# Finding the thickness of a film with (11-20) faces that gives MgZn2O3 (P3m1) a chosen electron affinity

We want to know at which thickness of a film with (11-20) faces the electron affinity of MgZn2O3 (P3m1) reaches 3.60 eV, within 0.01 eV. We answer this with r2SCAN+D3(BJ)-ATM calculations in the unnamed plane-wave code. Runs are available at 4.9, 6.5, 8.2 and 9.8 Å and at no other settings.

We begin at 4.9 Å and obtain 3.41 eV. With the starting setting at the edge of what is available and its result below the target, the search can only proceed in one direction. It moves to 6.5 Å, where the calculation returns 3.54 eV. The result moved the right way but is still short of the target, so we go on to 8.2 Å, which gives 3.60 eV. With 3.60 eV at 8.2 Å, the target is met, and the search ends after three runs.